Problem: find the pressure at which the phonon-limited hole mobility at 300 K of AlAs (zinc blende) reaches 198.4 cm²/(V s) within 1.0 cm²/(V s). The phonon-limited hole mobility at 300 K is calculated with PBEsol in Quantum ESPRESSO. The mobility also draws on other calculations: HSE06 bands from VASP, and GGA electron–phonon couplings from Quantum ESPRESSO. Calculations are available only at the following settings: 0, 2, 4 and 8 GPa.

At 4 GPa the calculation yields 201.6 cm²/(V s). Too high. With one point the direction is undetermined, so the next run is at 0 GPa: 189.3 cm²/(V s). Bracket: 0 GPa to 4 GPa. Next run at 2 GPa: 198.4 cm²/(V s). With this result the target of 198.4 cm²/(V s) is reached within the tolerance, and the search stops.